Screening crystals of space group P-4m2 that contain selenium by band gap

Which of these 13 crystals of space group P-4m2 that contain selenium reaches a band gap of 1.79 eV, within 0.09 eV? We find out by running PBE in FLEUR MaX-R8.1 on one candidate after another. The geometries come from an earlier relaxation with PBEsol.

Here are the candidates with their known mean atomic mass:

| candidate | mean atomic mass (u) |
|---|---|
| Mg4Te3Se | 69.87 |
| Hg4Te3Se | 158.02 |
| Hg2TeSe | 151.94 |
| Hg6SeS5 | 120.23 |
| Cd2SeS | 83.96 |
| Zn4Te3Se | 90.41 |
| Cd6SeS5 | 76.14 |
| Zn2SeO | 56.43 |
| Cd4Te3Se | 113.93 |
| Hg2SeS | 128.05 |
| Hf2SiGeSe2 | 102.61 |
| Zn2SeS | 60.45 |
| Ca4Te3Se | 77.76 |

For crystals of space group P-4m2 that contain selenium, earlier results suggest a simple rule: a higher mean atomic mass mostly means a smaller band gap. We follow it here.

The first candidate, Mg4Te3Se, comes out at 2.23 eV. The value is too high. Going to a higher mean atomic mass, the next candidate is Cd2SeS at 83.96 u, giving 0.81 eV. Drawing a straight line through the two latest results, we expect the target near a mean atomic mass of 74.24 u. We take Cd6SeS5 (76.14 u) and get 0.99 eV. Let's close this search. Our rule and the runs so far tell us the right crystal should sit between 69.87 u and 76.14 u in mean atomic mass. There is no remaining candidate in that interval. Of everything we computed, Mg4Te3Se came closest, with 2.23 eV.